**Finding the share of In replaced by Ga that gives InN (wurtzite) a chosen longitudinal speed of sound**

At which share of In replaced by Ga does the longitudinal speed of sound of InN (wurtzite) come to 5.8 km/s, within 0.1 km/s? This is answered with PBEsol in VASP. Runs are available only at 0, 25, 50, 75 and 100 %.

Starting at 100 %, the value is 7.4 km/s. Too high a result at the end of the range leaves only one direction open. The first run gave such a result. The next run therefore uses 50 %. It yields 6.2 km/s.

A linear estimate from the last two runs puts the target near 33 %. The closest available setting is 25 %, which gives 5.8 km/s. This meets the target of 5.8 km/s within the tolerance. The search is complete.

Every run described so far appears in the table below, in the order in which it was done.

```
share replaced (%),longitudinal speed of sound (km/s)
100,7.4
50,6.2
25,5.8
```